**Reaching a target transverse speed of sound in ZnSe (wurtzite) by varying the pressure**

We want the pressure at which ZnSe (wurtzite) has a transverse speed of sound of 2.249 km/s. A deviation of up to 0.006 km/s is acceptable. The calculations use PET-OMAD-S in UPET. Runs are available only at 0, 1, 2, 3 and 4 GPa.

At 0 GPa, the first run yields 2.328 km/s. The first run used an extreme setting. Its value is too high. Only settings on one side remain. The next run uses 2 GPa. It gives 2.246 km/s. This falls within the tolerance. No further runs are needed.